The question is at which strain along [111] under uniaxial stress the mean nearest-neighbour distance of GaN (rock salt) reaches 2.1403 Å, within 0.0009 Å. Calculations with PBE in the unnamed plane-wave code answer it. Runs are available only at -0.8, 0, +0.8 and +1.6 %.

Starting at -0.8 %, the calculation gives 2.1300 Å. So far the result is too low. Because stretching a crystal usually moves its atoms apart, the search moved to 0 %. That run gave 2.1341 Å. The last step went the right way but not far enough. The next run is at +0.8 %. It gives 2.1384 Å. The value moved toward the target but fell short. So the next run goes further, to +1.6 %. It gives 2.1428 Å. The result for +0.8 % lies on one side of 2.1403 Å, and the result for +1.6 % lies on the other. No setting lies between +0.8 % and +1.6 %. Neither result is close enough. The nearer result belongs to +0.8 % and is 2.1384 Å. A linear estimate for the target setting is about +1.15 %.